Maximum gap near the Fermi level among point defects in crystals that contain indium

We look for a maximum gap near the Fermi level of 0.897 eV, within 0.070 eV, among 11 point defects in crystals that contain indium. Each candidate gets its own LDA calculation in Quantum ESPRESSO 7.5.

We start from earlier calculations of the distance to the site's neighbours. The table gives it for every candidate.

```
candidate   crystal structure                                                               defect  mean distance to neighbours (Å)
Ga3InAs4                P-43m                                                               25% Si                            2.425
Sc2Al2InN5                R3m                                           Co-doped, cell of 40 atoms                            2.065
Sc2AlInN4                P2/m  Sr-doped, −0.5% biaxial strain in the (001) plane, cell of 32 atoms                            2.310
GaIn5P6                    Pm                                           Cd-doped, cell of 24 atoms                            2.492
Sc3AlIn2N6               C2/m                                                              16.7% C                            2.232
ScIn3O6                    R3                                           Zr-doped, cell of 40 atoms                            2.101
In2O3                    R-3c                                                               25% Li                            2.137
AlGaIn2O6               P-6m2                                            S-doped, cell of 40 atoms                            2.171
ScAlInN3                 P3m1                                            S-doped, cell of 24 atoms                            2.343
AlInO3                    R3c                                           Ge-doped, cell of 40 atoms                            2.067
Sc3InN4                  Cmmm                                           Hg-doped, cell of 32 atoms                            2.366
```

Earlier results for point defects in crystals that contain indium show that a larger distance to the site's neighbours mostly goes with a smaller maximum gap near the Fermi level. This guides the choice among these candidates.

The search begins with Sc3AlIn2N6 with 16.7% C. The result is 1.095 eV. Above target. We move to a larger distance to the site's neighbours and calculate Sr-doped Sc2AlInN4, at 2.310 Å. This gives 0.935 eV. The result matches the target within the tolerance. The search ends with this crystal after two runs.